## Crystals that contain indium selected by their Young's modulus

One by one, 13 crystals that contain indium are calculated with SevenNet-l3i5+D3(BJ) in SevenNet 0.13.0, with the goal of finding a Young's modulus of 147.7 GPa within 6.0 GPa. For each candidate, the table below lists the volume per atom obtained in earlier calculations.

```
candidate     structure  volume per atom (Å³)
InBi2SbTe4S2         Pm                28.951
Ga3In2SbAs4         R3m                26.348
AlGa2InSbAs3         Cm                25.900
ScInO3              R3m                13.028
Ga2InN3          P6_3mc                12.881
In4SbAs2P          Amm2                29.335
GaInB2N4          P-42m                 9.200
GaIn5Se5S          P3m1                28.277
Ga3In4As7           R3m                26.135
Al3In2P5            R3m                22.103
In6Te3Se2S           Cm                29.148
In2TeSe          P6_3mc                32.818
ScInTe3              Cm                29.423
```

For crystals that contain indium, earlier results indicate that the Young's modulus is mostly lower where the volume per atom is larger. This relation helps in choosing which candidate to try.

1. We begin with AlGa2InSbAs3, for which the calculation gives 63.0 GPa.
2. This is too low, so a crystal with a smaller volume per atom is chosen next: Al3In2P5, with a volume per atom of 22.103 Å³. It gives 88.3 GPa.
3. Fitting a straight line to the last two results places the target at a volume per atom of about 13.188 Å³. Among those left, ScInO3 with 13.028 Å³ comes closest, and the calculation returns 147.2 GPa.

Since this result falls within the tolerance, this is the crystal that was sought, found after three runs.